We want to find the pressure at which YNi2Si2 (I4/mmm) has a lattice parameter c of 9.4096 Å, give or take 0.0070 Å. The runs use PBEsol in VASP. Only the following settings are available for runs: 0, 2, 4, 6 and 8 GPa.

We start at 0 GPa and get 9.4496 Å. We know that pressure usually shortens the lattice parameters. With the current value too high, the workflow steps to 2 GPa and obtains 9.4132 Å. This is within the tolerance of the target, so the search stops here.